I looked for the strain along [001] under uniaxial stress at which TiTaC2 (C2/m) has a volume per atom of 10.78 Å³, within 0.01 Å³. The runs used r2SCAN in VASP 6.6.1. We can only run it at 0, +0.75, +1.5 and +2.25 %.

I started at 0 %. That gave 10.69 Å³.

So far the value is too low. Since stretching a crystal usually gives it more volume, the next setting should be +1.5 %. It gives 10.78 Å³.

This lies within the tolerance of the target. The search took two runs.